At which biaxial strain in the (100) plane does the in-plane stress of ZrHf3Se2S6 (Cm) reach -2.4 GPa, within 0.4 GPa? I answer this with PBE+D3(BJ) calculations in VASP. The available settings are -2.4, -1.2, +1.2 and +2.4 %. I cannot run the calculation at any other value.

The first run, at -2.4 %, gives -4.3 GPa. The value so far is too low. Since more stretching needs more tensile stress, I moved to -1.2 %, which gave -2.1 GPa. That is within the tolerance, so the search stops here.